This study searches 11 films with (111) faces for a surface energy of 0.87 J/m² within 0.04 J/m². Each candidate is evaluated in turn with r2SCAN as implemented in VASP. Earlier calculations provide the mean nearest-neighbour distance for every candidate, as summarised in the following table.

```
candidate,crystal structure,film,mean nearest-neighbour distance (Å)
YSn3(111),Cu3Au type,13.4 Å,3.14
K2S(111),antifluorite,17.0 Å,3.20
Ni(111),fcc,8.1 Å,2.44
Al(111),fcc,14.0 Å,2.82
AgAu3(111),Cu3Au type,4.7 Å,2.91
HgPt3(111),Cu3Au type,6.9 Å,2.79
Ca2Si(111),antifluorite,12.4 Å,3.10
Ni2Si(111),antifluorite,6.1 Å,2.24
Li2O(111),antifluorite,10.5 Å,1.97
Cu3Au(111),Cu3Au type,6.4 Å,2.59
Mg2Si(111),antifluorite,7.3 Å,2.70
```

Earlier results for films with (111) faces indicate that those with a larger mean nearest-neighbour distance mostly have a lower surface energy, and this trend guides the choice of candidates.

The initial calculation, for Al(111), returns a surface energy of 0.94 J/m². Since the result lies above the target, the next candidate should have a larger mean nearest-neighbour distance. The choice is AgAu3(111) (2.91 Å), giving 0.86 J/m². This crystal thus satisfies the target, and the search ends after two runs in total.